## Finding a wanted substitution energy among zirconium-doped crystals that contain oxygen

I sought, among 10 zirconium-doped crystals that contain oxygen, a crystal with a substitution energy of -1.00 eV within 0.10 eV. The substitution energy was computed with PBE in VASP, one candidate at a time.

For each candidate I already have the change in volume per atom from previous calculations, which the following table lists.

<table>
<tr><th>candidate</th><th>crystal structure</th><th>defect</th><th>change in volume (%)</th></tr>
<tr><td>NaTiO2</td><td>R-3m</td><td>Zr-doped, cell of 28 atoms</td><td>3.647</td></tr>
<tr><td>Al2O3</td><td>C2/m</td><td>Zr-doped, cell of 30 atoms</td><td>3.283</td></tr>
<tr><td>K2TaNbO6</td><td>R3m</td><td>Zr-doped, cell of 40 atoms</td><td>1.657</td></tr>
<tr><td>HfO2</td><td>P4_2/nmc</td><td>Zr-doped, cell of 24 atoms</td><td>0.358</td></tr>
<tr><td>AlInO3</td><td>Cm</td><td>Zr-doped, cell of 30 atoms</td><td>5.518</td></tr>
<tr><td>KNbO3</td><td>R3m</td><td>Zr-doped, cell of 35 atoms</td><td>0.981</td></tr>
<tr><td>LaYAl2O6</td><td>R32</td><td>Zr-doped, cell of 40 atoms</td><td>-0.218</td></tr>
<tr><td>TaNbO5</td><td>Pmm2</td><td>Zr-doped, cell of 28 atoms</td><td>2.037</td></tr>
<tr><td>Hf3GeO8</td><td>P-43m</td><td>Zr-doped, cell of 24 atoms</td><td>0.404</td></tr>
<tr><td>LuYO3</td><td>P3m1</td><td>Zr-doped, cell of 30 atoms</td><td>-0.905</td></tr>
</table>

My choice is guided by earlier results for zirconium-doped crystals that contain oxygen, in which those with a larger change in volume per atom mostly show a lower substitution energy.

I began with Zr-doped K2TaNbO6, for which the substitution energy comes out as 0.24 eV.

This is too high, so I turned to a crystal with a larger change in volume per atom: Zr-doped Al2O3, whose change in volume per atom is 3.283 %. It gives 2.33 eV.

Against the tendency I had assumed, Zr-doped Al2O3 moves the value away from the target. This shows that the change in volume per atom does not determine everything. The search continues. Since the value exceeds the target, the next candidate should have a larger change in volume per atom. I chose Zr-doped AlInO3 (5.518 %) and obtained -1.06 eV.

With this, I have found the crystal sought. The search took three runs.